The task is to find the biaxial strain in the (0001) plane at which ZrSiC2 (R3m) has a minimum direct gap of 1.02 eV, to within 0.01 eV. The calculations use PBEsol in Quantum ESPRESSO. Keep in mind that runs are possible only at 0, +1.2, +2.4 and +3.6 %.

The starting run at 0 % comes out at 0.97 eV.

With the first run at one end of the range giving too low a value, the search can only continue toward the other end. The next step is +1.2 %, which yields 1.02 eV. That is within the tolerance, and the search ends here.